The task was to find the biaxial strain in the (100) plane that brought the band gap of K2GeSnCl6 (Pm) to 2.73 eV, within 0.01 eV. Calculations were done with PBEsol in VASP. Only the settings -1.5, -0.75, 0, +0.75 and +1.5 % were accessible to the calculations.

The search began at -0.75 %, with a result of 2.78 eV. The result exceeded the target. To find the direction, a second run followed at -1.5 %, which gave 2.80 eV. Since the step had gone in the wrong direction, we tried 0 % on the other side and obtained 2.75 eV. Following a straight line through the previous two runs to about +0.60 %, we ran at the nearest setting, +0.75 %, and obtained 2.73 eV. That result lay close enough to the target of 2.73 eV, so no further runs were made.

All runs are collected in the following table in the order they were carried out.

```
strain (%)  band gap (eV)
-0.75                2.78
-1.5                 2.80
0                    2.75
0.75                 2.73
```